**Identifying one of the sheets that contain selenium with a specified ionisation energy**

Among 9 sheets that contain selenium, a crystal with an ionisation energy of 5.89 eV is sought, within a tolerance of 0.06 eV. Each candidate is calculated in turn, with HSE06 in VASP. Prior to these calculations, all structures had been relaxed using rev-vdW-DF2. The candidates and their band gap, as obtained in earlier calculations, are as follows.

```
candidate          form  band gap (eV)
Sc2Ge2Se5      2 layers          1.272
GeSe           5 layers          1.263
PbBi2Se4       2 layers          0.936
CrPSe4         2 layers          1.001
Sn2TeSe    single layer          0.682
Ge3SnSe4       2 layers          1.322
Mo2SeS3        2 layers          1.855
Sb4Te3Se3      2 layers          0.567
Ge2TeSe    single layer          0.905
```

Previous results for sheets that contain selenium point to a common tendency, namely that a larger band gap mostly accompanies a higher ionisation energy. This informs the choice.

The first calculation, for Sb4Te3Se3, yielded 5.12 eV. The result falls short of the target. The next candidate is therefore PbBi2Se4, whose band gap is larger at 0.936 eV. Its result was 5.93 eV. This identifies the crystal in question, and no further candidates were examined.